**Finding the number of layers that gives CdI2 (CdI2 type) a chosen band gap**

The task here is to find the number of layers at which the band gap of CdI2 (CdI2 type) comes to 2.33 eV, within 0.01 eV. We answer it by calculation with LDA in GPAW. The crystal structures had been relaxed beforehand with another method, PBE+D3(BJ). We are restricted to the settings 1, 2, 3 and 4 layers, since these are the only ones for which calculations can be run.

Starting at 4 layers, we find 2.29 eV. A value that is too low at the very edge of the range leaves only one side to search. Of the settings on that side, 3 layers comes next. It gives 2.30 eV. The step was in the right direction but too short. A run further on, at 1 layer, gives 2.47 eV. Between the results at 1 layer and 3 layers lies the target, so we calculate next at 2 layers, which lies between them, and find 2.33 eV. This is close enough to the target, and no further run is needed.